This section searches 12 crystals that contain aluminium for a formation energy of −2.595 eV/atom ± 0.090 eV/atom. Calculations use WC in SIESTA, one candidate at a time.

Table: volume per atom per candidate, from earlier calculations.

| candidate | structure | volume per atom (Å³) |
|---|---|---|
| LaAlGe | P4/nmm | 22.5 |
| Al2AsP | R3m | 22.0 |
| TaAl | R-3m | 17.0 |
| Ti6AlSiC4 | P-6m2 | 12.2 |
| ScAlIn2O6 | R3 | 11.5 |
| TaAlO4 | C2/m | 11.8 |
| AlCdS2Cl | P2/m | 22.3 |
| AlCuSe2 | Pmn2_1 | 22.0 |
| AlGaO3 | C2/m | 10.2 |
| TiAl4CoNi2 | Pm | 14.0 |
| Al4CuPt | I422 | 15.4 |
| Al5InN6 | Cm | 11.3 |

The choice of the next candidate follows a trend seen in earlier results for crystals that contain aluminium: a larger volume per atom mostly comes with a higher formation energy.

Candidate 1: TaAl, result −0.053 eV/atom. Too high. Next candidate with a smaller volume per atom: AlGaO3 (10.2 Å³), result −2.554 eV/atom. This crystal fits the search, which ends after two runs.